The strain along [111] under uniaxial stress needed for a given band gap of SiO2 (Fd-3m)

At which strain along [111] under uniaxial stress does the band gap of SiO2 (Fd-3m) reach 5.72 eV, within 0.02 eV? Calculations with r2SCAN in VASP 6.6.1 answer the question. Calculations are available only at 0, +1.5, +3 and +4.5 %.

Starting at 0 %, the result is 6.04 eV. At the first setting, which lies at the edge of the range, the value was too high. The search continues on the only side left, with +3 %, and the result is 5.85 eV. A straight line through the last two runs reaches the target at about +5.1 %. The nearest available setting is +4.5 %, which gives 5.73 eV. That is close enough to the target of 5.72 eV, and the search stops here.